Finding a crystal with a target minimum direct gap among crystals of space group P4/nmm

The question is which of 9 crystals of space group P4/nmm has a minimum direct gap of 1.13 eV, within 0.20 eV. The minimum direct gap was calculated for one candidate at a time, with PBE in Elk 10.4.9. These values refer to structures relaxed beforehand with PBEsol. Below, the candidates are listed with their mean atomic mass, known in advance.

<table>
<tr><th>candidate</th><th>mean atomic mass (u)</th></tr>
<tr><td>CaClF</td><td>31.51</td></tr>
<tr><td>BaCdBiF</td><td>119.43</td></tr>
<tr><td>LaCuTeO</td><td>86.51</td></tr>
<tr><td>LaCuSeO</td><td>74.36</td></tr>
<tr><td>LaCuSO</td><td>62.63</td></tr>
<tr><td>PbClF</td><td>87.22</td></tr>
<tr><td>BaCdPF</td><td>74.93</td></tr>
<tr><td>BaSrF4</td><td>50.16</td></tr>
<tr><td>LaOF</td><td>57.97</td></tr>
</table>

Among crystals of space group P4/nmm, a higher mean atomic mass has generally gone together with a smaller minimum direct gap in earlier results. The selection here is guided accordingly.

Starting with CaClF, the result is 5.64 eV. Since the result is above the target, I chose a crystal with a higher mean atomic mass, namely BaCdPF (74.93 u), which gave 1.15 eV. This is the crystal in question, and the search ends after two runs.